**Finding a wanted shear modulus among crystals that contain molybdenum**

Using MACE-MPA-0+D3(BJ) in MACE 0.3.16, the shear modulus is calculated for candidates from a set of 12 crystals that contain molybdenum, one after another, until one reaches 48 GPa within 1 GPa.

The following table summarizes the mean nearest-neighbour distance of the candidates, as obtained in earlier calculations.

| candidate | structure | mean nearest-neighbour distance (Å) |
|---|---|---|
| Mo3Te2Se3S | Cm | 2.53 |
| WMoTe2S2 | P-6m2 | 2.57 |
| WMo2Se3S3 | Cm | 2.45 |
| W2Mo2SeS7 | Cm | 2.41 |
| W3MoTe3Se5 | Pm | 2.58 |
| WMoTe4 | Cm | 2.71 |
| Mo4SeS7 | Cm | 2.42 |
| Mo3Se2S4 | Cm | 2.43 |
| WMoTeSe3 | P2/m | 2.57 |
| WMo3TeS7 | P3m1 | 2.44 |
| MoSeS | P-3m1 | 2.45 |
| W2MoSi6 | C222 | 2.53 |

In earlier results for crystals that contain molybdenum, those with a larger mean nearest-neighbour distance mostly had a lower shear modulus. The search relies on this trend when choosing candidates.

1. For the first candidate, W3MoTe3Se5, the calculated shear modulus is 34 GPa.
2. Since the result is below the target, a crystal with a smaller mean nearest-neighbour distance is chosen next. This is WMoTe2S2, whose mean nearest-neighbour distance is 2.57 Å, and its result is 31 GPa.
3. The result for WMoTe2S2 moved away from the target, against the rule of thumb, so the mean nearest-neighbour distance is not the only factor that matters. The search continues. Because the last result is too low, the search moves to a crystal with a smaller mean nearest-neighbour distance, namely Mo3Te2Se3S (2.53 Å). The result is 23 GPa.
4. The value for Mo3Te2Se3S runs against the expected trend and lies further from the target. Other factors besides the mean nearest-neighbour distance play a part, and the search continues. Because the last result is too low, the search moves to a crystal with a smaller mean nearest-neighbour distance, namely WMo2Se3S3 (2.45 Å). The result is 44 GPa.
5. A straight line through the last two results places the target at a mean nearest-neighbour distance of about 2.43 Å. Of the remaining candidates, Mo3Se2S4 comes nearest, with 2.43 Å, and it gives 48 GPa.

This crystal meets the target of 48 GPa within the tolerance, and the search ends after five runs.